# Matching a target density within crystals of space group P6/mmm

Question: which of 10 crystals of space group P6/mmm reaches a density of 4.96 g/cm³, within 0.30 g/cm³? I answer it one calculation at a time, with PBEsol+D3 in GPAW. The table gives the known mean atomic mass of every candidate.

```
candidate  mean atomic mass (u)
MgB2                         15
CrB2                         25
Ti                           48
NbB2                         38
Hf                          178
WB2                          68
HfB2                         67
ZrB2                         38
Fe2Ge                        61
TiB2                         23
```

My choice follows earlier results for crystals of space group P6/mmm, in which the density is mostly higher where the mean atomic mass is higher.

The first calculation, for MgB2, gives 2.74 g/cm³. Too low a result was obtained, and the next candidate, ZrB2, was picked for its higher mean atomic mass of 38 u. Its result is 6.31 g/cm³. A straight line through the last two results puts the target at a mean atomic mass of about 29 u. Of those left, CrB2 comes nearest, at 25 u. It gives 5.55 g/cm³. Linear estimate: the target lies near a mean atomic mass of 15 u. The closest remaining candidate is TiB2 (23 u), which gives 4.67 g/cm³. This crystal fits, which ends the search.